### Biaxial strain in the (0001) plane required for a given in-plane stress of Mg5Hg3SeS7 (P3m1)

Calculations with PBEsol in VASP determine which biaxial strain in the (0001) plane brings the in-plane stress of Mg5Hg3SeS7 (P3m1) to 0.83 GPa, within 0.20 GPa. The available settings are restricted to -2, -1, +1 and +2 %.

Starting point: +2 %, with a result of 1.79 GPa.

So far the result is too high. It is known that more stretching needs more tensile stress. The next setting is therefore −1 %, and it yields −0.92 GPa.

The last two runs define a straight line that meets the target at about +0.9 %. At +1 %, the nearest setting available, the result is 0.91 GPa.

The value is within the tolerance. The search ends.